Selecting a crystal from crystals of space group P4/nmm by its maximum zone-centre phonon frequency without LO shift

We search 9 crystals of space group P4/nmm for a crystal with a maximum zone-centre phonon frequency without LO shift of 605 cm⁻¹, accepting deviations up to 9 cm⁻¹. Each candidate is calculated separately with MACE-MPA-0 in MACE. For each candidate, the mean nearest-neighbour distance is already known from previous calculations, as the table shows.

| candidate | mean nearest-neighbour distance (Å) |
|---|---|
| CeClO | 2.6147 |
| FeRu | 2.5404 |
| NbMoC | 2.1093 |
| Cu2Ag3 | 2.7173 |
| TiTaN | 2.1313 |
| BaMgPCl | 2.6689 |
| LaFePS | 2.5459 |
| PdSiGe | 2.5658 |
| LiAuSb | 2.8274 |

The choice of candidate follows a trend seen in earlier results for crystals of space group P4/nmm: where the mean nearest-neighbour distance is larger, the maximum zone-centre phonon frequency without LO shift is mostly lower.

1. The search starts with BaMgPCl, whose maximum zone-centre phonon frequency without LO shift is calculated to be 337 cm⁻¹.
2. Because the last result is too low, we move to NbMoC, whose mean nearest-neighbour distance of 2.1093 Å is smaller. The calculation yields 607 cm⁻¹.

The crystal therefore matches the target within the tolerance and is the one the search was looking for.